### Searching crystals that contain silicon for a target minimum direct gap

Among 12 crystals that contain silicon, we search for a minimum direct gap of 6.0 eV, with a tolerance of 0.2 eV. The minimum direct gap is calculated for one candidate after another, with HSE06@PBE in GPAW 26.7.0. The structures used here come from an earlier relaxation with PBEsol. The table below gives the known mean atomic mass of every candidate.

| candidate | structure | mean atomic mass (u) |
|---|---|---|
| YNbSi2O8 | I-4m2 | 30 |
| Si3Ge3Sn2 | Cm | 67 |
| Si2Ge3Sn | C222 | 65 |
| Si15Ge | P3m1 | 31 |
| LuYSi2O7 | C2 | 39 |
| Si7Sn | I-42m | 39 |
| SiSn | P6_3mc | 73 |
| Si4Sn | C2 | 46 |
| Li4SiGeO6 | Cm | 19 |
| SiSn | R-3m | 73 |
| SiPbB2O6 | R-3 | 35 |
| HfSi2GeO8 | Imm2 | 36 |

Among crystals that contain silicon, a higher mean atomic mass mostly goes with a smaller minimum direct gap. This is known from earlier results. It guided my choice. For SiSn (R-3m), the first candidate, we get 0.9 eV. That value is too low. We move to a lower mean atomic mass and take SiPbB2O6, whose mean atomic mass is 35 u. The result is 6.1 eV. That matches the target of 6.0 eV within the tolerance. The search ends with this crystal.